The question for MoN (NiAs type) is at which strain along [0001] under uniaxial stress its volume per atom reaches 9.86 Å³, within 0.01 Å³. We answer it with PBEsol calculations in GPAW. The settings available for runs are 0, +0.75, +1.5 and +2.25 %, and only those.

Our first run is at +0.75 %. It comes out at 9.79 Å³. So far the result is too low. We know that stretching a crystal usually gives it more volume, so that points to +1.5 % as the next setting. It gives 9.82 Å³. The straight line through the two most recent runs hits the target around +2.50 %. At +2.25 %, the nearest available setting, we get 9.86 Å³. Good enough: it is inside the tolerance band around 9.86 Å³, so no further runs are needed.